We want the strain along [111] under uniaxial stress at which ScSe (rock salt) has a volume per atom of 20.376 Å³. A deviation of up to 0.007 Å³ is acceptable. The calculations use MACE-MPA-0 in MACE 0.3.16. The allowed settings are 0, +0.8, +1.6 and +2.4 %, and no others.

A first calculation at 0 % yields 20.336 Å³. The value so far is too low. We know that stretching a crystal usually gives it more volume. This tells us which side to search. The next setting is +0.8 %, and it gives 20.380 Å³. This lies within the tolerance, so we are done.